## The strain along [001] under uniaxial stress required for a set maximum zone-centre phonon frequency without LO shift in Sc3AlN4 (Cmmm)

Which strain along [001] under uniaxial stress gives Sc3AlN4 (Cmmm) a maximum zone-centre phonon frequency without LO shift of 608.3 cm⁻¹, to within 1.0 cm⁻¹? Calculations with CHGNet 0.3.0 in the chgnet package are used to find out. Consider only -1, 0, +1 and +2 %, since runs at any other setting are not possible here.

A first calculation at 0 % gives 617.6 cm⁻¹. The value is above the target, and a single point gives no direction. We therefore try +1 %, which gives 623.3 cm⁻¹. From the last two runs, a linear estimate gives -1.6 %. The run at the nearest setting, -1 %, yields 607.8 cm⁻¹. The value is accepted. In total, three runs were made.